At which thickness of a film with (10-10) faces does the surface energy of TiTaAlC (P-3m1) come to 2.806 J/m², within 0.003 J/m²? Calculations with PBE in the unnamed plane-wave code are used to answer this. Calculations are available only at the following settings: 5.3, 8, 10.7 and 13.3 Å.

Starting at 5.3 Å, the result is 2.562 J/m².

The first run was made at a setting at one end of the range, and its value was too low, so only settings on one side remain. The next run therefore uses 10.7 Å, which gives 2.807 J/m². That is close enough to 2.806 J/m², and no further runs are made. In total two runs were needed.